The objective was a density of states near the Fermi level of 0.464 states/eV per atom (tolerance 0.004 states/eV per atom) for Ni3PtGe4 (P4/mmm), adjusted through the pressure. Runs were done in GPAW with PBE. Structural relaxation had been done separately, with PBEsol. Runs were possible only at 0, 5, 10 and 15 GPa.

The search started at 0 GPa, which gave 0.523 states/eV per atom.

Since the first run was already at the limit of the range and gave too high a value, the remaining settings all lay in one direction. 5 GPa was selected next. Result: 0.492 states/eV per atom.

A linear estimate from the last two results put the target at about 9.5 GPa. The run was made at 10 GPa, the closest setting, and gave 0.462 states/eV per atom.

This satisfied the target value, 0.464 states/eV per atom, within the tolerance. The search was stopped after three runs.